Screening of crystals that contain neodymium for a chosen volume per atom

Calculations with PBE (VASP) were run on one candidate after the other to find which of 10 crystals that contain neodymium has a volume per atom of 15.75 Å³, with a tolerance of 0.20 Å³. The mean atomic mass is already known for every candidate and is listed below.

```
candidate    structure  mean atomic mass (u)
NdYV8B2         P6/mmm                  55.2
Nd3Al2Ni6        Im-3m                  76.3
LiNd2AgBi4       P-4m2                 154.9
Nd2Ni3SiGe4       Ibam                  78.3
Nd2Co3B2C4        Cmmm                  48.6
Nd2Fe15Si2        R-3m                  62.2
Nd6Al7Ni16       Fm-3m                  68.7
NdCo4B          P6/mmm                  65.1
NdNi2As2        P4/nmm                  82.3
NdCo10Si2       P4/nmm                  60.7
```

In earlier results for crystals that contain neodymium, a higher mean atomic mass usually came with a larger volume per atom. Candidates were selected with this in mind. The search opens with NdCo4B, whose volume per atom comes out at 12.81 Å³. Since the value is below the target, the next choice is NdNi2As2, whose mean atomic mass is higher at 82.3 u. The result is 16.78 Å³. The linear estimate based on the last two results is a mean atomic mass of about 77.8 u. Of the candidates not yet calculated, Nd2Ni3SiGe4 (78.3 u) lies nearest and yields 17.07 Å³. Against the expectation from the mean atomic mass, Nd2Ni3SiGe4 moves the result away from the target, showing that other factors matter as well. As the value is above the target, Nd6Al7Ni16 is chosen next for its lower mean atomic mass of 68.7 u, and it gives 15.77 Å³. This matches 15.75 Å³ within the tolerance, and the search ends with this crystal.